Share of As replaced by P and the lattice parameter a of InAs (zinc blende)

Search log for InAs (zinc blende): which share of As replaced by P gives a lattice parameter a of 6.1392 Å, with a tolerance of 0.0100 Å? Each point is a SevenNet-l3i5 calculation in SevenNet. Runs can be done at 0, 25, 50, 75 and 100 % only.

A first run is made at 75 % and gives 6.0156 Å. The value lies below the target. Since one run cannot tell which direction helps, a second is made at 50 %, with 6.0758 Å. Drawing a straight line through the two latest results puts the target at about 24 %, so 25 % is used as the nearest available setting. Result: 6.1339 Å. That is within tolerance, so the search stops here.